## Search among crystals of three elements for a given minimum direct gap

Among 14 crystals of three elements, one with a minimum direct gap of 0.7 eV, within 0.1 eV, is sought. The minimum direct gap is obtained with r2SCAN in the unnamed code, one candidate per run. For each candidate, the mean nearest-neighbour distance from earlier calculations is given below.

```
candidate          mean nearest-neighbour distance (Å)
SrCaO2 (R-3m)                                    2.466
Si3SnO8 (P-4m2)                                  1.629
ScIn3N4 (R3m)                                    2.137
Sc4InN5 (R-3m)                                   2.256
NaNbO3 (P4mm)                                    2.028
RuTeSe (Pmn2_1)                                  2.523
Si2SnO6 (C222)                                   1.645
Rb2PdC2 (P-3m1)                                  2.166
MgCdTe2 (I-42d)                                  2.808
Pb2SeS (R-3m)                                    3.028
AlAgS2 (P6_3/mmc)                                2.372
Sc2ZnO4 (spinel)                                 2.046
BiVO4 (P4/nbm)                                   1.852
SiGeO4 (Pmmm)                                    1.811
```

The candidates are crystals of three elements. For such crystals of three elements, earlier results link a larger mean nearest-neighbour distance with a smaller minimum direct gap in most cases. The choice relies on this link.

Starting with AlAgS2, the result is 2.3 eV. Above target. Next is MgCdTe2, chosen for its larger mean nearest-neighbour distance (2.808 Å), with the result 2.1 eV. To bring the value down, Pb2SeS is calculated next, with a larger mean nearest-neighbour distance of 3.028 Å. It yields 0.7 eV. This crystal meets the target, which ends the search.